Which pressure brings the density of MnGeO3 (R3c) to 5.961 g/cm³, within 0.010 g/cm³? Calculations with r2SCAN, done in VASP 6.6.1, settle this. Calculations can be done at 0, 2.5, 5, 7.5 and 10 GPa and at no other setting.

Start at 0 GPa. The run gives 5.885 g/cm³. The value is too low. We know that pressure raises the density. So we move to 2.5 GPa. The result is 5.956 g/cm³. The result is close enough to the target. No further run is needed.